The question was at which biaxial strain in the (001) plane the volume per atom of TaC (rock salt) reaches 11.186 Å³, within 0.030 Å³. We answered it with r2SCAN calculations in the unnamed plane-wave code. Runs were only possible at -1.6, -0.8, 0, +0.8 and +1.6 %.

We started at 0 %, which gave 11.106 Å³. Because stretching a crystal usually gives it more volume and the last result was too low, the next setting followed directly: +1.6 %. Its run gave 11.394 Å³. A linear estimate from the last two runs gave about +0.44 %. At +0.8 %, the nearest available setting, the result was 11.246 Å³. Neither 0 % nor +0.8 % gave a result within the tolerance, although 11.186 Å³ lay between their results and no setting exists between them. The nearer one was +0.8 %, at 11.246 Å³. Interpolating linearly gave roughly +0.46 % for the target.

Below, the runs described so far are listed in the order they were carried out.

\begin{tabular}{lr}
\hline
strain (\%) & volume per atom (Å³) \\
\hline
0 & 11.106 \\
1.6 & 11.394 \\
0.8 & 11.246 \\
\hline
\end{tabular}